### A target formation energy among crystals that contain silver

One at a time, 17 crystals that contain silver are calculated with PBE in GPAW 26.7.0 until one has a formation energy of -0.48 eV/atom, within 0.05 eV/atom.

The volume per atom of every candidate is already known from earlier calculations. The values are these.

```
candidate            volume per atom (Å³)
CuAg2Bi (P3m1)                     20.561
NaAlAg3 (P6/mmm)                   19.916
AgMo (Cmmm)                        16.428
BaAg2S2 (P-3m1)                    24.511
TiAgPt2 (P4/mmm)                   15.948
NiAg (R-3m)                        14.315
AgAu3S2 (C2/m)                     23.216
Ag3Au (Cu3Au type)                 17.848
AlCoAg2 (Heusler)                  15.207
NiCuAgSn (Pmm2)                    15.583
In2CuAgSe4 (Aem2)                  27.231
LiAg2 (cubic Laves)                19.815
Mg2ZnAg (Heusler)                  18.218
La2AgAu4Sn (R-3m)                  23.510
AgRu (WC type)                     15.657
K4AgAuAs2 (C2/m)                   30.638
TaCuAg2Te2S2 (Cmm2)                28.413
```

For crystals that contain silver, earlier results link a larger volume per atom with a lower formation energy in most cases. That trend steers the choice of candidate.

For NiCuAgSn, the first candidate, the formation energy is 0.03 eV/atom.

That is too high, so next comes a crystal with a larger volume per atom: AgAu3S2, at 23.216 Å³. It gives 0.10 eV/atom.

This breaks the rule of thumb, as AgAu3S2 lies further from the target. Volume per atom is not everything, so the search carries on. Since the value is too high, K4AgAuAs2 is chosen for its larger volume per atom of 30.638 Å³. Its result is -0.47 eV/atom.

That result meets the target of -0.48 eV/atom, and the search stops after three runs.